## A wanted bulk modulus among crystals that contain barium

Among 9 crystals that contain barium, we seek one whose bulk modulus is 74 GPa, to within 3 GPa. Runs in SevenNet 0.13.0 with SevenNet-0 give the bulk modulus candidate by candidate.

Earlier calculations supply the formation energies listed here for all candidates.

```
candidate      structure  formation energy (eV/atom)
Ba4Sn3PbO12        Im-3m                      -2.097
Ba3Al2SnO8            Cm                      -2.517
BaSn2PbO6         P4/mmm                      -1.810
Ba4Zr2SnPbO12     I4/mmm                      -2.628
Ba2ZrTaO6          Fm-3m                      -3.091
BaSrZr2O6          Fm-3m                      -3.243
BaCo2AsP            I4mm                      -0.779
Ba2HfPbO6         P4/mmm                      -2.573
BaSrNb2O6          Fm-3m                      -2.796
```

For crystals that contain barium, earlier results link a higher formation energy to a lower bulk modulus in most cases. The search uses this to pick candidates. For Ba4Zr2SnPbO12, the first candidate, the calculation gives 132 GPa. The value is too high. Next comes BaSn2PbO6, with a higher formation energy of -1.810 eV/atom, and it gives 143 GPa. For BaSn2PbO6, the value moves the wrong way. The formation energy alone does not settle the outcome. Since the value is too high, we choose BaCo2AsP, whose formation energy is higher at -0.779 eV/atom. Its result is 75 GPa. The result matches the target of 74 GPa within the tolerance. This is the crystal the search looks for.